Target: a band gap of 1.8 eV, within 0.1 eV. Candidates: 10 crystals that contain sulfur. I calculate them one by one with SCAN0, in VASP 6.6.1. All structures had been relaxed with HSE06 first.

Known mean atomic mass for all candidates:

| candidate | structure | mean atomic mass (u) |
|---|---|---|
| Ag2GeS3 | Cmc2_1 | 64.09 |
| CdCu2GeS4 | Aem2 | 55.05 |
| GaCd2AgS4 | I-42m | 66.33 |
| CdCu2GeS4 | I-42m | 55.05 |
| ZrSnS4 | P-4m2 | 56.36 |
| GaAuS2 | I-42d | 82.70 |
| Mg2AlAgS4 | Ama2 | 38.96 |
| In2S3 | R-3c | 65.16 |
| Mg2AlAgS4 | I-4 | 38.96 |
| CdCu2GeS4 | I-4 | 55.05 |

My choice follows earlier results for crystals that contain sulfur, in which the band gap is mostly smaller where the mean atomic mass is higher. Mg2AlAgS4 (Ama2) comes first. It gives 3.5 eV. That is above the target. Next is GaCd2AgS4, with a higher mean atomic mass of 66.33 u. Result: 3.0 eV. The result is above the target, so the next pick has a higher mean atomic mass. That is GaAuS2, with 82.70 u, and it gives 1.8 eV. That is the crystal sought. I needed three runs to find it.